# Finding a crystal with the wanted density among crystals of space group I4/mmm

I was looking for one among 8 crystals of space group I4/mmm with a density of 4.051 g/cm³, to within 0.400 g/cm³. Each candidate was calculated in turn in SevenNet using SevenNet-l3i5.

The mean atomic mass of each candidate was already known and is listed below.

\begin{tabular}{lr}
\hline
candidate & mean atomic mass (u) \\
\hline
Hf4N3 & 108.0 \\
YAl8Cu4 & 43.0 \\
SrAl4 & 39.1 \\
Sr5Ca3 & 69.8 \\
BaPd2As2 & 100.0 \\
TiAu2 & 147.3 \\
Ta3NbC4 & 85.5 \\
TiSn2N2O & 54.9 \\
\hline
\end{tabular}

Among crystals of space group I4/mmm, earlier results showed mean atomic mass and density mostly rising together: a higher mean atomic mass usually meant a higher density. This guided the choice.

I started with TiSn2N2O, which gave 6.630 g/cm³. The result was above the target, so the next candidate needed a lower mean atomic mass. I chose SrAl4 (39.1 u), which gave 2.904 g/cm³. A linear estimate from the previous two results put the target at a mean atomic mass near 44.0 u. Next was YAl8Cu4, whose mean atomic mass of 43.0 u was the closest left, and it came out at 4.660 g/cm³. No untried candidate had a mean atomic mass between 39.1 u and 43.0 u, which is where the results and the search rule placed the crystal we were after. I closed the search at that point. The closest value came from YAl8Cu4, at 4.660 g/cm³.